At which strain along [001] under uniaxial stress does the mean nearest-neighbour distance of MnFeCo2Ni4 (C2/m) come to 2.452 Å, within 0.004 Å? This is determined by calculations with PET-OMat-S in UPET. The search is confined to -3.6, -2.4, -1.2 and 0 %, since runs are possible at these settings only.

The first run, at 0 %, gives 2.497 Å.

Status: the value is too high. It is known that stretching a crystal usually moves its atoms apart. Setting −1.2 % lies on the side this indicates, and its result is 2.482 Å.

The last two runs, joined by a straight line, point to roughly −3.6 %. Run at −3.6 %: 2.422 Å.

A straight line through the last two runs reaches the target at about −2.4 %. The nearest available setting, −2.4 %, gives 2.452 Å.

This agrees with the target within tolerance, which ends the search.

The following table records each of the runs above in the sequence in which they were made.

\begin{tabular}{lr}
\hline
strain (\%) & mean nearest-neighbour distance (Å) \\
\hline
0 & 2.497 \\
-1.2 & 2.482 \\
-3.6 & 2.422 \\
-2.4 & 2.452 \\
\hline
\end{tabular}